Which of 13 films that contain arsenic has an electron affinity of 4.471 eV, within 0.040 eV? Candidates are calculated one at a time with SCAN in VASP 6.6.1. The calculations used crystal structures relaxed with PBE. For each candidate, the band gap is already known from earlier calculations and is shown in the table.

```
candidate	crystal structure	film	band gap (eV)
AlGa2As3(11-20)	P3m1	10.2 Å	1.04
AlInSbAs(11-20)	R3m	6.6 Å	0.49
AlGa2As2P(010)	Imm2	8.0 Å	1.33
In3SbAsP(100)	–	9 Å, As at the surface	0.70
Ga5Sb2As3(010)	Cm	8.4 Å	0.97
Al2In3As4P(11-20)	R3m	6.3 Å	0.70
GaAs(110)	zinc blende	12.2 Å	1.01
LiBeAs(100)	P4/nmm	11.3 Å	1.57
GaInAsP(11-20)	R3m	4.1 Å	1.92
Ga2In3Sb2As3(11-20)	R3m	6.6 Å	0.54
AlGa2Sb2As(100)	Imm2	4.3 Å	0.92
AlGa2AsPN(010)	–	7 Å, As at the surface	2.04
Al2SbAs(11-20)	R3m	8.5 Å	1.13
```

For films that contain arsenic, earlier results indicate that the electron affinity is mostly smaller when the band gap is larger. This rule guided the next choice. The search begins with AlInSbAs(11-20), which gives 4.647 eV. Too high a value calls for a larger band gap. The next candidate, In3SbAsP(100) with 0.70 eV, gives 4.146 eV. A straight line through the last two results puts the target at a band gap of about 0.56 eV. Of the crystals left, Ga2In3Sb2As3(11-20) comes nearest, at 0.54 eV, and gives 4.454 eV. The target is met by Ga2In3Sb2As3(11-20), with a value of 4.454 eV.